Using UPET with PET-OMat-S, we calculate the volume per atom of 13 crystals that contain gallium, one at a time, looking for a value of 11.428 Å³ within 0.700 Å³.

Each candidate is listed below together with its mean atomic mass, which is known in advance.

| candidate | structure | mean atomic mass (u) |
|---|---|---|
| Ga2O3 | Pbcn | 37.49 |
| GaAu6Si2 | P-62m | 145.30 |
| GaIn2As3 | P6_3mc | 87.35 |
| Ga2Cd4O7 | P6_3/mmc | 53.93 |
| Al5GaAs3P3 | Pmm2 | 43.53 |
| Al2GaInSeS5 | Pm | 47.78 |
| AlGa6InAs2P6 | P1 | 55.99 |
| Ga2CdSe4 | I-4 | 81.11 |
| AlGa2As3 | P3m1 | 65.20 |
| GaCo4AuS8 | F-43m | 54.21 |
| Y2Sc5GaN8 | C222 | 36.52 |
| Al2GaSb3 | Cmcm | 81.49 |
| Li2ScGaO4 | C2/m | 24.07 |

Previous work on crystals that contain gallium shows that a higher mean atomic mass mostly comes with a larger volume per atom, which gives us a sensible order in which to try the candidates.

First, GaCo4AuS8 is calculated, giving a volume per atom of 16.308 Å³. This is too high, so the next candidate should have a lower mean atomic mass: Y2Sc5GaN8, with 36.52 u. It gives 12.241 Å³. The result is above the target, so we move to a crystal with a lower mean atomic mass. We choose Li2ScGaO4 (24.07 u), which gives 9.828 Å³. After three runs, the search stops without a match. Judging by the results so far and the rule that guided the search, the crystal we want should have a mean atomic mass between 24.07 u and 36.52 u, but none of the untried candidates falls in that range. The closest result was that of Y2Sc5GaN8, at 12.241 Å³.